Here is the question. At which biaxial strain in the (0001) plane does the volume per atom of NaCNO (R3m) reach 14.47 Å³, within 0.05 Å³? We answer it with SevenNet-0 calculations in SevenNet. Nothing between the listed points is computed. The available settings are -2.4, -1.2, 0, +1.2 and +2.4 %.

First try: 0 %. That gives 14.73 Å³. Right now we are too high. From physics, stretching a crystal usually gives it more volume. So the next run should use -1.2 %. That run gives 14.47 Å³. That is close enough to the target. The search took two runs.